Using PBEsol in VASP 6.6.1, I calculate the maximum zone-centre phonon frequency without LO shift of 11 crystals that contain palladium one by one until one comes to 302.63 cm⁻¹, within 20.00 cm⁻¹.

From earlier calculations I already know the volume per atom of every candidate:

```
candidate,volume per atom (Å³)
LuPd (CsCl type),19.515
ScGaPd2 (Heusler),15.608
Li2Pd (P6/mmm),13.517
NiPdSi2 (P2_1/m),13.261
PdIrGe (P4/nmm),15.406
V2Pd (P4/nmm),13.513
HfPd2Si2 (I4/mmm),15.379
CoPdO2 (R-3m),10.073
Y3Zn2Pd (P4/mmm),21.394
TiPd2 (I4/mmm),14.896
Co3Pd (Imm2),11.558
```

I choose the candidates using a trend from earlier results: among crystals that contain palladium, the maximum zone-centre phonon frequency without LO shift is mostly lower where the volume per atom is larger.

I start with HfPd2Si2. The calculation gives 552.32 cm⁻¹. I need a lower value, so I go to a crystal with a larger volume per atom. For LuPd, with 19.515 Å³, I get 115.81 cm⁻¹. The result is below the target. I therefore choose ScGaPd2, with a smaller volume per atom of 15.608 Å³, and get 238.07 cm⁻¹. I need a higher value, so I go to a crystal with a smaller volume per atom. For PdIrGe, with 15.406 Å³, I get 285.06 cm⁻¹. That fits 302.63 cm⁻¹ within the tolerance, and the search ends after four runs.